**Finding the biaxial strain in the (0001) plane at which Al2GaN3 (P3m1) reaches a target minimum direct gap**

Here is how I found the biaxial strain in the (0001) plane at which Al2GaN3 (P3m1) has a minimum direct gap of 3.076 eV, to within 0.005 eV. All runs were done with LDA in FLEUR. I should add that the structures used here had already been relaxed with PBEsol. The settings open to us are -3, -2, -1 and 0 %, and no other values can be run.

My starting point was 0 %, and the result there was 3.017 eV. Because the run at the end of the range already gave too low a value, the remaining candidates all lay on one side of it. Of those, −1 % was next, and it gave 3.073 eV. Since this lies within the tolerance, the search was complete after two runs.